In this exercise we ask at which strain along [100] under uniaxial stress the volume per atom of Ni2AgAu (Pmm2) reaches 14.32 Å³, within 0.01 Å³. We answer it with EAM calculations in LAMMPS 22 Jul 2025. The available settings are limited to -3, -2, -1 and 0 %.

We start at 0 %. The result is 14.40 Å³. So far the result is too high. Here it helps that stretching a crystal usually gives it more volume. Following that, we move to −1 %, which gives 14.36 Å³. A linear estimate from the last two runs puts the target at roughly −2.0 %. The nearest setting we can use is −2 %, which gives 14.32 Å³. This meets the target of 14.32 Å³ within the tolerance, which took three runs in all.

For reference, here are all the runs from this exercise, in the order they were carried out.

| strain (%) | volume per atom (Å³) |
|---|---|
| 0 | 14.40 |
| −1 | 14.36 |
| −2 | 14.32 |